The task is to pick, from 15 crystals of space group Pmmn, one with a density of 7.470 g/cm³, allowing 0.200 g/cm³ either way. The density of each candidate is calculated with optB88-vdW in SIESTA, one at a time. For each candidate we already know the mean atomic mass, as the following table shows.

```json
[
  {"candidate": "HfTiO4", "mean atomic mass (u)": 48},
  {"candidate": "NiSBr", "mean atomic mass (u)": 57},
  {"candidate": "CaCu2O3", "mean atomic mass (u)": 36},
  {"candidate": "ZnCu2O3", "mean atomic mass (u)": 40},
  {"candidate": "Ag3Sn", "mean atomic mass (u)": 111},
  {"candidate": "Ta2O5", "mean atomic mass (u)": 63},
  {"candidate": "AlClO", "mean atomic mass (u)": 26},
  {"candidate": "Sb2O3", "mean atomic mass (u)": 58},
  {"candidate": "MgZnO2", "mean atomic mass (u)": 30},
  {"candidate": "FeClO", "mean atomic mass (u)": 36},
  {"candidate": "MgCdO2", "mean atomic mass (u)": 42},
  {"candidate": "HfBrN", "mean atomic mass (u)": 91},
  {"candidate": "NiSi", "mean atomic mass (u)": 43},
  {"candidate": "CoPdSi2", "mean atomic mass (u)": 55},
  {"candidate": "CaMgO2", "mean atomic mass (u)": 24}
]
```

Earlier results for crystals of space group Pmmn show that those with a higher mean atomic mass mostly have a higher density. We used this to guide our choice of candidates.

Our first choice is CoPdSi2, with a calculated density of 6.939 g/cm³. Since we are below the target, we look for a higher mean atomic mass. For Ta2O5 it is 63 u, and the result is 7.459 g/cm³. With this result the crystal meets the requirement, and the search stops.